The question here is which of 15 crystals that contain bromine has an effective hole mass of 0.369 mₑ, within 0.050 mₑ. The effective hole mass is calculated with PBE+D3 in SIESTA 5.4.2, one candidate at a time.

The table below lists the band gap for each candidate, taken from earlier calculations.

<table>
<tr><th>candidate</th><th>structure</th><th>band gap (eV)</th></tr>
<tr><td>NaAgBrCl</td><td>R3m</td><td>2.5</td></tr>
<tr><td>K2SnPbBr6</td><td>P4/mmm</td><td>0.9</td></tr>
<tr><td>BiSBr</td><td>Pnma</td><td>1.7</td></tr>
<tr><td>Cs2CdSnBr5Cl</td><td>Amm2</td><td>0.7</td></tr>
<tr><td>Mg4CBr4</td><td>I4/mmm</td><td>1.0</td></tr>
<tr><td>LiBr</td><td>rock salt</td><td>5.1</td></tr>
<tr><td>Cs2BaSnBr5Cl</td><td>Amm2</td><td>1.9</td></tr>
<tr><td>LiAuIBr</td><td>P3m1</td><td>0.9</td></tr>
<tr><td>RbBr</td><td>rock salt</td><td>4.3</td></tr>
<tr><td>KLiBr2</td><td>P4/mmm</td><td>4.1</td></tr>
<tr><td>KLi3Br4</td><td>Pm-3m</td><td>4.3</td></tr>
<tr><td>BaBrF</td><td>P4/nmm</td><td>5.2</td></tr>
<tr><td>K3LiBr4</td><td>Pm-3m</td><td>4.1</td></tr>
<tr><td>Bi2IBr</td><td>Cm</td><td>0.3</td></tr>
<tr><td>Cs2SnPbBr5Cl</td><td>Amm2</td><td>0.9</td></tr>
</table>

Among crystals that contain bromine, a larger band gap has mostly gone with a larger effective hole mass in earlier results. That helped decide which candidate to try.

First came KLiBr2. Its effective hole mass came out at 1.127 mₑ. Too high, so the search moved to a smaller band gap. The next candidate, Mg4CBr4 with 1.0 eV, gave 0.404 mₑ. Since that is close enough to 0.369 mₑ, this crystal is the one the search was meant to find, and the search ends after two runs.